The search covers 10 crystals that contain boron, with a target formation energy of 0.226 eV/atom and a tolerance of 0.050 eV/atom. Calculations are made with PBE+D3(BJ) in VASP, one candidate at a time.

Earlier calculations give the following values of volume per atom for the candidates.

| candidate | structure | volume per atom (Å³) |
|---|---|---|
| ScB2Sb3 | P-6m2 | 22.562 |
| Al2GaB3N6 | Cm | 8.889 |
| ScAl2B3N6 | Amm2 | 9.278 |
| InB2P3 | P-6m2 | 15.998 |
| AlB5P2N4 | Amm2 | 11.835 |
| Al2B4PN5 | P3m1 | 9.314 |
| AlInB6P4N4 | Pm | 12.912 |
| GaB5Sb3N3 | C2 | 18.238 |
| InBAs2 | R3 | 21.968 |
| AlB7N8 | Fmm2 | 9.425 |

For crystals that contain boron, earlier calculations indicate that the formation energy is mostly higher where the volume per atom is larger. Candidates are selected with this in mind.

A formation energy of −0.751 eV/atom is obtained for ScAl2B3N6, the first candidate. Since the value is too low, InB2P3 is calculated next for its larger volume per atom of 15.998 Å³. The result is 0.246 eV/atom. With two runs made in total, this crystal is identified as the one sought.